## Screening of films with (110) faces for a specified electron affinity

Among 10 films with (110) faces, a crystal with an electron affinity of 2.62 eV, within 0.10 eV, was sought by calculating the electron affinity of one candidate after another with PBEsol in CP2K 2026.2. Values of the band gap from earlier calculations are available for all candidates and are given in the table.

\begin{tabular}{lrrr}
\hline
candidate & crystal structure & film & band gap (eV) \\
\hline
LiAsSe2(110) & C2/m & 10.9 Å & 0.449 \\
Ba2CaMoO6(110) & Fm-3m & 11.8 Å & 2.087 \\
CsRbCl2(110) & P4/mmm & 13.5 Å & 4.585 \\
GaN(110) & zinc blende & 8.0 Å & 1.483 \\
PbS(110) & rock salt & 8.5 Å & 1.204 \\
Ga5As3P2(110) & – & 10 Å, P at the surface & 0.673 \\
Y2ScInN4(110) & P4mm & 9.5 Å & 1.073 \\
KCl(110) & – & 9 Å, K at the surface & 4.374 \\
CdO(110) & zinc blende & 10.8 Å & 0.417 \\
InCuSe2(110) & I-42d & 4.1 Å & 1.273 \\
\hline
\end{tabular}

For films with (110) faces, earlier calculations indicate that the electron affinity is mostly smaller where the band gap is larger. The search made use of this.

1. The first candidate is InCuSe2(110), whose electron affinity comes out as 4.15 eV.
2. This is too high, so a crystal with a larger band gap is taken next: Ba2CaMoO6(110), with a band gap of 2.087 eV. It gives 3.04 eV.
3. As the value is above the target, KCl(110) is chosen next for its larger band gap of 4.374 eV, and it gives 1.41 eV.

The search ended without a match. Taken together, the results and the rule that guided the search place the sought crystal at a band gap between 2.087 eV and 4.374 eV, yet none of the remaining candidates falls within that interval. The closest value obtained was that of Ba2CaMoO6(110), at 3.04 eV.